Finding the strain along [100] under uniaxial stress that gives Ga3In3Se4S2 (Cm) a chosen minimum direct gap

We want the strain along [100] under uniaxial stress at which Ga3In3Se4S2 (Cm) has a minimum direct gap of 0.406 eV, give or take 0.010 eV, and find it with LDA in GPAW. Structures were not relaxed in these runs but taken from a prior relaxation with r2SCAN+D3(BJ). Any answer must be taken from the settings that can actually be run, which are -3, -2, -1 and 0 %.

Starting at −1 %, the result is 0.484 eV.
Too high, then, and with one run there is no telling which direction helps. A run at −2 % follows and yields 0.410 eV.
That is close enough to the target of 0.406 eV, and the search stops after two runs.